Searching among crystals that contain germanium for a given effective hole mass

Among 10 crystals that contain germanium, the aim is to find one whose effective hole mass is 1.4 mₑ, within 0.1 mₑ. Each candidate is calculated in turn with rSCAN using VASP 6.6.1. The geometries come from an earlier relaxation with PBE.

Earlier calculations provide the band gap for all candidates, shown in the table.

```
candidate  structure  band gap (eV)
ZnGeN2        Pna2_1            2.1
MgGeSeS          R3m            1.1
Li4GeS3O      Cmc2_1            2.2
GeSnBi2O7       Imma            3.0
Si4GePbN8        R3m            1.3
Si3Ge5Sn2         Cm            0.3
In2Ge2O7        C2/m            2.3
Mg2GeSnO6         R3            3.6
Si2GeSnO8         Pm            2.7
Ge2Bi2O7       Fd-3m            2.5
```

Earlier results for crystals that contain germanium show that those with a larger band gap mostly have a larger effective hole mass. This guides the choice of the next candidate. First, Ge2Bi2O7 is calculated. Its effective hole mass is 2.7 mₑ. To bring the value down, a crystal with a smaller band gap is chosen: MgGeSeS, at 1.1 eV. It gives 0.7 mₑ. A linear estimate places the target at a band gap of about 1.6 eV. The nearest candidate still available is Si4GePbN8, with 1.3 eV, and its result is 1.0 mₑ. Since the value is too low, the search turns to a larger band gap, choosing Li4GeS3O (2.2 eV). It gives 0.9 mₑ. The result for Li4GeS3O moved away from the target, against the rule of thumb, so the band gap is not all that counts. The search continues. Since the value is too low, the search turns to a larger band gap, choosing In2Ge2O7 (2.3 eV). It gives 1.4 mₑ. This is the crystal the search was looking for, found after five runs.